The workflow varies the pressure for TaNb2VO10 (Pm). It stops when the calculated volume per atom is within 0.040 Å³ of 13.200 Å³. All runs use PBE+U in SIESTA. Runs are possible only at the following settings: 0, 4, 8 and 12 GPa.

The starting setting is 0 GPa. The calculated value there is 13.813 Å³. The current value is too high. It is known that pressure lowers the volume per atom. The search therefore moves to 8 GPa, which gives 13.176 Å³. The target of 13.200 Å³ is met at 8 GPa, with 13.176 Å³.